We search 9 crystals of space group P-43m for one with an effective hole mass of 0.120 mₑ. A deviation of up to 0.020 mₑ is accepted. Each candidate is calculated in turn with PBEsol in the unnamed code.

The table below gives the minimum direct gap for each candidate. These values come from earlier calculations.

| candidate | minimum direct gap (eV) |
|---|---|
| Be4Se3O | 1.56 |
| NbCu3S4 | 2.09 |
| AlIn3P4 | 1.19 |
| ZnCd3Se4 | 0.62 |
| Cu4SeO | 1.11 |
| Si3Ge5 | 0.43 |
| Zn3BeS4 | 2.77 |
| Ge3C5 | 1.60 |
| Na3VTe4 | 1.15 |

For crystals of space group P-43m, earlier results link minimum direct gap and effective hole mass. When the minimum direct gap is larger, the effective hole mass is mostly larger as well. This guides the search.

The first crystal tried is AlIn3P4. The result is 0.222 mₑ. Since the result is too high, the next candidate has a smaller minimum direct gap. It is Cu4SeO, whose minimum direct gap is 1.11 eV. The calculation gives 0.418 mₑ. The result for Cu4SeO moved away from the target. This goes against the rule of thumb. So the minimum direct gap is not all that counts. The search goes on. Since the result is too high, the next candidate has a smaller minimum direct gap. It is ZnCd3Se4, whose minimum direct gap is 0.62 eV. The calculation gives 0.159 mₑ. A straight line through the last two results puts the target at a minimum direct gap of about 0.55 eV. Among the remaining candidates, Si3Ge5 comes nearest, at 0.43 eV. It gives 0.124 mₑ. This crystal meets the target within the tolerance. No further candidates are needed.